The target is a band gap of 1.097 eV, with a tolerance of 0.080 eV. There are 12 crystals that contain arsenic to choose from. Each band gap comes from an LDA calculation in FLEUR. Before these calculations, all structures had been relaxed with HSE06.

For every candidate, the mean atomic mass is already available. The list follows.

| candidate | mean atomic mass (u) |
|---|---|
| MgGeAs2 (I-42d) | 61.7 |
| SrCa2AsN (P4/mmm) | 51.3 |
| InAsO3 (R3m) | 47.5 |
| MgGeSbAs (I2_12_12_1) | 73.4 |
| Cd2SiGeAs2P2 (P1) | 67.2 |
| ZnGeAs2 (I-42d) | 72.0 |
| Ba2TaAsO6 (Fm-3m) | 62.7 |
| Mg2Ge2SbAs2P (C2) | 62.1 |
| B2SbAs (Cm) | 54.6 |
| MgZnGe2As4 (I-4) | 66.8 |
| CdSiAsP (Cc) | 61.6 |
| MgGeAsP (I2_12_12_1) | 50.7 |

For crystals that contain arsenic, earlier data link mean atomic mass and band gap in opposite directions. A higher mean atomic mass mostly comes with a smaller band gap. The search follows this link.

The first crystal tried is InAsO3, with a band gap of 2.473 eV. The last result is too high. A higher mean atomic mass should help, so MgGeAs2 (61.7 u) is calculated. It gives 0.560 eV. From a straight line through the last two results, the mean atomic mass should be about 57.7 u. B2SbAs, with 54.6 u, is the nearest one left. It gives 0.612 eV. The result is below the target. The next candidate should have a lower mean atomic mass. That is MgGeAsP, at 50.7 u, which gives 1.092 eV. This crystal reaches 1.097 eV within the tolerance. The search stops here.